**A target Debye temperature among crystals that contain indium**

A Debye temperature of 365.5 K, within 6.0 K, is wanted from one of 16 crystals that contain indium. Calculations with GFN1-xTB in tblite 0.8.0 test the candidates one after another. Each candidate's volume per atom, taken from earlier calculations:

| candidate | volume per atom (Å³) |
|---|---|
| Al5InP6 (C222) | 22.294 |
| AlGa2In2P5 (C222) | 23.510 |
| In3AsP2 (C222_1) | 27.026 |
| AlGaInAs3 (Cc) | 23.512 |
| AlInP2 (P-4m2) | 23.749 |
| Ga4In2As3P3 (Cm) | 23.762 |
| AlGa3In2AsP5 (P1) | 23.261 |
| Ga4InAs2P3 (Cm) | 23.345 |
| AlGaIn6P8 (Pm) | 25.234 |
| In5As2P3 (R3m) | 27.123 |
| In4AsP3 (I-42m) | 26.912 |
| Al3GaIn2P6 (P31m) | 23.046 |
| Al7InAs3P5 (Cm) | 22.031 |
| In6As3P2N (P31m) | 25.195 |
| Ga6In2SbAsP6 (P1) | 23.844 |
| In2AsP (Pm) | 27.249 |

For crystals that contain indium, earlier results show that a larger volume per atom mostly goes with a lower Debye temperature. This guides the choice. The first calculation, for In4AsP3, gives a Debye temperature of 241.5 K. The result falls short of the target, so a smaller volume per atom is needed. AlGaInAs3 has 23.512 Å³ and gives 241.0 K. The result for AlGaInAs3 went the wrong way. The volume per atom does not fully control the result. The search continues. Since the value is too low, the next candidate has a smaller volume per atom. That is Al5InP6, with 22.294 Å³. Its result is 417.1 K. A linear estimate from the last two points gives a volume per atom of about 22.651 Å³. Of those left, Al3GaIn2P6 comes nearest, with 23.046 Å³. It gives 361.5 K. That matches the target of 365.5 K. The search ends here.